Which of 10 crystals that contain silicon has a maximum zone-centre phonon frequency without LO shift of 486.51 cm⁻¹, within 20.00 cm⁻¹? To find out, I calculated the maximum zone-centre phonon frequency without LO shift of the candidates one at a time with PET-MAD-S 1.6 in UPET 0.3.1.

Earlier calculations provide the bulk modulus for all of the candidates, which I list here.

| candidate | structure | bulk modulus (GPa) |
|---|---|---|
| Si5PbN8 | I-4 | 241 |
| SiPb3 | P3m1 | 38 |
| TiSiC2 | P-4m2 | 190 |
| Y5Si3Ge | P6_3/mcm | 63 |
| TaSiC2 | R3m | 207 |
| Hf2Si3C5 | R3m | 173 |
| Ta2Si3Ge | P4mm | 153 |
| Si14GeSn | P-42m | 82 |
| SiGe4Sn | P3m1 | 61 |
| W3MoSi7Ge | Pmm2 | 195 |

The search was guided by a trend seen in earlier results for crystals that contain silicon, namely that a higher bulk modulus mostly comes with a higher maximum zone-centre phonon frequency without LO shift.

I began with SiPb3, whose maximum zone-centre phonon frequency without LO shift came out as 281.53 cm⁻¹. To bring the value up, the next crystal needed a higher bulk modulus. I took Si14GeSn, with 82 GPa, and the result was 490.94 cm⁻¹. This is the crystal sought. The search took two runs in total.